### KSrCO3F (P-6m2): volume per atom controlled by strain along [0001] under uniaxial stress

The volume per atom of KSrCO3F (P-6m2) is to be brought to 17.02 Å³, within 0.01 Å³, by varying the strain along [0001] under uniaxial stress. Each run is a PBE calculation in CP2K. The accessible settings are limited to -0.75, 0, +0.75 and +1.5 %.

First run: 0 %, giving 16.93 Å³. The result so far is too low. As stretching a crystal usually gives it more volume, the search moves to +0.75 %, which yields 17.02 Å³. The target 17.02 Å³ is met within the tolerance, and the search ends.